We search 10 crystals of space group P-6m2 for a mean nearest-neighbour distance of 2.42 Å, within 0.02 Å, calculating one candidate at a time with rev-vdW-DF2 in VASP. We already know the mean atomic mass of every candidate, as the table shows.

```
candidate	mean atomic mass (u)
WMoBi2I2	158.59
Mo2Te3Se	108.95
TaMoSe4	98.80
Mo3SnSe8	86.53
NbReTe2Se2	115.38
In2SbI	119.58
PtW3S8	83.59
ScInBiI	123.91
HfTeSe	128.35
VReSe4	92.17
```

For crystals of space group P-6m2, earlier results link a higher mean atomic mass to a larger mean nearest-neighbour distance in most cases. We let this steer the search.

First we calculate Mo2Te3Se, which gives a mean nearest-neighbour distance of 2.69 Å. That is too high, so we turn to a crystal with a lower mean atomic mass: PtW3S8, with 83.59 u. It gives 2.42 Å. The result lies within the tolerance of the target, which makes this the crystal we seek.